ZnInAsSe (R3m): finding the thickness of a film with (11-20) faces that gives a chosen minimum direct gap

At what thickness of a film with (11-20) faces does the minimum direct gap of ZnInAsSe (R3m) reach 1.7 eV, within 0.1 eV? Calculations with r2SCAN in the unnamed code answer this question. The available runs are limited to 4.2, 8.3, 12.5 and 16.7 Å.

At 12.5 Å, the calculation yields 1.4 eV. The value falls short of the target. To learn the direction, we try 4.2 Å, which gives 2.2 eV.

The results at 4.2 Å and 12.5 Å bracket the target. A run at 8.3 Å, which lies between them, yields 1.7 eV. The tolerance is satisfied. The search therefore ends.